This search looks for the biaxial strain in the (100) plane that gives SiGe (Pmma) a strain normal to the plane of -0.5 %, within 0.1 %. All runs use PBE in VASP. The choice is limited to -2.4, -1.2, +1.2 and +2.4 %. Runs at other settings are not possible.

Run 1, at -2.4 %: 1.2 %.
Current value: too high. Since a crystal that is stretched in a plane usually gets thinner across it, the search moves toward -1.2 %. The run at -1.2 % gives 0.6 %.
By a straight line through the last two results, the target lies near +1.0 %. +1.2 % is the closest setting available. It yields -0.5 %.
The value is within the tolerance. The target was -0.5 %. Runs made: three runs.